Search over biaxial strain in the (11-20) plane for a target mean nearest-neighbour distance in GaMo2C (P6_3/mmc)

This entry records the search for the biaxial strain in the (11-20) plane at which the mean nearest-neighbour distance of GaMo2C (P6_3/mmc) reaches 2.2602 Å, within 0.0030 Å. Each run is a PET-OMat-S calculation performed in UPET. Calculations are available only at the following settings: -3.6, -2.4, -1.2 and 0 %.

A first calculation at -2.4 % returns 2.2391 Å. So far the result is too low. It is known that stretching a crystal usually moves its atoms apart. The search therefore moves to -1.2 %, which yields 2.2600 Å. This value meets the target of 2.2602 Å within the tolerance, which concludes the search.